The search covers 11 crystals that contain hafnium for an elastic constant C11 of 163 GPa, within 10 GPa. Each candidate is run separately with PET-OMat-S in UPET 0.3.1.

Earlier calculations already provide the volumes per atom of the candidates, shown here:

```
candidate           volume per atom (Å³)
HfPd5 (F-43m)                     16.477
HfAl (P4/mmm)                     18.796
HfCrC (P3m1)                      12.983
Zr2HfIn (Heusler)                 22.250
HfZn2Al (P4/mmm)                  16.517
ZrHfAs3Se (P4mm)                  19.500
HfZnCu2S4 (I-4)                   20.115
Hf5P4C (I4/m)                     16.946
Hf4Ni7Ge6 (Im-3m)                 14.482
HfNbN2 (P-3m1)                    11.277
Hf4GaN3 (P6_3/mmc)                13.630
```

The choice is guided by earlier results for crystals that contain hafnium: a larger volume per atom has mostly come with a lower elastic constant C11.

The search starts with Hf4GaN3, which gives 345 GPa. The result is too high. Next comes HfAl, whose volume per atom is larger (18.796 Å³). It gives 178 GPa. The linear estimate from the last two results is a volume per atom of about 19.260 Å³. The closest remaining candidate is ZrHfAs3Se, at 19.500 Å³: 170 GPa. This is the crystal that was wanted, and the search ends.